Matching a target volume per atom within a set of crystals of space group P3m1 that contain nitrogen

The question here is which of 11 crystals of space group P3m1 that contain nitrogen has a volume per atom of 11.22 Å³, within 0.10 Å³, where the volume per atom is calculated with PBE in VASP one candidate at a time.

The mean atomic mass is already known for every candidate and is listed below.

| candidate | mean atomic mass (u) |
|---|---|
| AlInSbN2 | 58.3 |
| ZrAl2N3 | 31.2 |
| ZrAl3B3N | 27.3 |
| HfAl2N3 | 45.7 |
| AlGa3N2 | 44.0 |
| ZrNb2N3 | 53.2 |
| Ga3InN4 | 47.5 |
| Al2InN3 | 35.1 |
| Al3Ga3N2 | 39.8 |
| Al5GaN6 | 24.1 |
| Ga3PN2 | 44.7 |

Earlier results for crystals of space group P3m1 that contain nitrogen show that those with a higher mean atomic mass mostly have a larger volume per atom, and this guides which candidate to try next. A first calculation for AlInSbN2 gives a volume per atom of 16.67 Å³. The target lies below this value. The next crystal should have a lower mean atomic mass, and Al5GaN6, at 24.1 u, is chosen. Its result is 10.81 Å³. A straight line through the last two results puts the target at a mean atomic mass of about 26.5 u. Of the remaining candidates, ZrAl3B3N comes nearest with 27.3 u, and it gives 11.25 Å³. This is within the tolerance, so ZrAl3B3N is the answer, with a value of 11.25 Å³.